AlGa4InAs2P4 (Cm): setting the density by means of biaxial strain in the (100) plane

At which biaxial strain in the (100) plane does AlGa4InAs2P4 (Cm) attain a density of 4.42 g/cm³, within a tolerance of 0.01 g/cm³? Calculations with PBEsol in the unnamed plane-wave code are used to answer this. Runs can be carried out at -2, -1, 0, +1 and +2 % only.

Starting at -1 %, the value obtained is 4.48 g/cm³. The present value is too high. As stretching a crystal usually lowers its density, the appropriate next setting is +1 %. The calculation at this setting gives 4.35 g/cm³.

A linear estimate based on the last two results places the target near -0.1 %. The run is made at the closest available setting, 0 %, and yields 4.42 g/cm³. The deviation from 4.42 g/cm³ is within the tolerance. The search is therefore complete after three runs.